Among 17 crystals of space group P3m1 that contain carbon, I want the one whose maximum zone-centre phonon frequency without LO shift comes to 649.35 cm⁻¹ within 10.00 cm⁻¹. The maximum zone-centre phonon frequency without LO shift is calculated with PET-OMat-S in UPET 0.3.1, candidate by candidate. The mean atomic mass of each candidate, known before the search:

```
candidate   mean atomic mass (u)
TiVCN                         31
Zr4Nb2C3N3                    52
Si2SnC3                       35
Ti2TaSiC4                     44
HfTa2SiC2                     99
TiGeSnC                       63
Si4Sn3C9                      36
NbSi2SnC2                     49
Si5Ge2SnC4                    38
Hf5NbCN5                      89
TaGe2Pb2C                    125
Ge2SnPb3C2                   114
TaW2CN2                       98
CaBe2CS                       20
V8Al2C3N3                     34
Si14GeC                       30
HfTi3Al2C2                    50
```

I go by a trend from earlier results for crystals of space group P3m1 that contain carbon: the ones with a higher mean atomic mass mostly have a lower maximum zone-centre phonon frequency without LO shift. First candidate: TiVCN. Its maximum zone-centre phonon frequency without LO shift comes out as 727.24 cm⁻¹. Since the value is too high, I pick NbSi2SnC2, whose mean atomic mass is higher at 49 u. Result: 861.58 cm⁻¹. NbSi2SnC2 does not follow the guide: its result is further off. So mean atomic mass is not the only thing that matters, and I continue. Since the value is too high, I pick Hf5NbCN5, whose mean atomic mass is higher at 89 u. Result: 614.96 cm⁻¹. Since the value is too low, I pick TiGeSnC, whose mean atomic mass is lower at 63 u. Result: 649.02 cm⁻¹. It matches 649.35 cm⁻¹ within the tolerance, so this is the crystal I wanted.